**Searching crystals that contain oxygen for a wanted Young's modulus**

Using MACE-MPA-0 in MACE, we calculate the Young's modulus of 12 crystals that contain oxygen one by one until we find a Young's modulus of 117 GPa within 5 GPa. Earlier calculations give the volume per atom of each candidate, as listed in the table below.

| candidate | structure | volume per atom (Å³) |
|---|---|---|
| Eu2TeO | R-3m | 24.00 |
| ZnSiO3 | Cm | 10.46 |
| Ba2YNbO6 | P4/mmm | 15.88 |
| SrPbO2 | P-3m1 | 17.86 |
| RuPbSO2 | P4/mmm | 16.02 |
| TaPb2BiO6 | R-3 | 15.62 |
| Ta2CuHgO6 | R32 | 12.34 |
| Cd4SO3 | Pm-3m | 15.33 |
| Ir3O8 | Cmmm | 11.43 |
| YNbO4 | Cmmm | 13.76 |
| La6LuYO12 | R-3 | 17.57 |
| ScTiO3 | R3c | 11.23 |

Among crystals that contain oxygen, a larger volume per atom has so far mostly gone with a lower Young's modulus. This guides the choice of the next candidate. Our first candidate, Ba2YNbO6, gives 166 GPa. The value exceeds the target, so SrPbO2, with a larger volume per atom of 17.86 Å³, comes next and gives 67 GPa. Fitting a straight line to the last two results points to a volume per atom of about 16.86 Å³. The nearest candidate left is La6LuYO12 with 17.57 Å³, and we find 116 GPa. That makes it the crystal we set out to find.